The question: at which biaxial strain in the (001) plane does the band gap of GaIn3P4 (P-4m2) reach 1.357 eV, within 0.010 eV? We answer it with HSE06@PBE calculations in GPAW 26.7.0. The crystal structures were relaxed beforehand with PBE. The available settings are -1.6, -0.8, 0, +0.8 and +1.6 %. No other values can be run.

The search begins at 0 %, where the value is 1.295 eV. Too low. With one point the direction is unclear. A second run at -0.8 % gives 1.325 eV. Draw a straight line through the last two points. It hits the target near -1.65 %. The next run is at -1.6 % and gives 1.352 eV. The tolerance is met, and no further run is needed.

Table of runs, in the order made:

\begin{tabular}{lr}
\hline
strain (\%) & band gap (eV) \\
\hline
0 & 1.295 \\
-0.8 & 1.325 \\
-1.6 & 1.352 \\
\hline
\end{tabular}